Using VASP 6.6.1 with PBEsol, we search for the pressure at which MnAl2CoPt4 (R-3m) has a density of 14.77 g/cm³, to within 0.05 g/cm³. Runs can be done at 0, 5, 10 and 15 GPa, but not at any setting in between or beyond.

The first run, at 0 GPa, gives 14.11 g/cm³.

So far the value is too low. Since pressure raises the density, the next setting to try is 5 GPa, which gives 14.44 g/cm³.

A linear estimate from the last two runs points to about 10.0 GPa. We use 10 GPa, the nearest setting we can run, and obtain 14.74 g/cm³.

This result is close enough, so no further runs are needed.